We wish to determine the biaxial strain in the (001) plane that brings the density of Ba2SeS (P4/mmm) to 4.45 g/cm³, to within 0.02 g/cm³. The calculations are made in MACE with MACE-MPA-0+D3(BJ). The available settings are limited to 0, +1.2, +2.4 and +3.6 %, and the answer must be sought among these.

Our starting point is +2.4 %, which gives 4.48 g/cm³.

The current value is too high. From physics we expect the following: stretching a crystal usually lowers its density. Following this, we continue with +3.6 % and obtain 4.39 g/cm³.

No available setting gives a result within the tolerance. The neighbouring settings +2.4 % and +3.6 % give results on either side of the target of 4.45 g/cm³, yet both miss it. Of these, +2.4 % comes closest, with 4.48 g/cm³. Interpolating linearly between them, we would expect the target at about +2.8 %.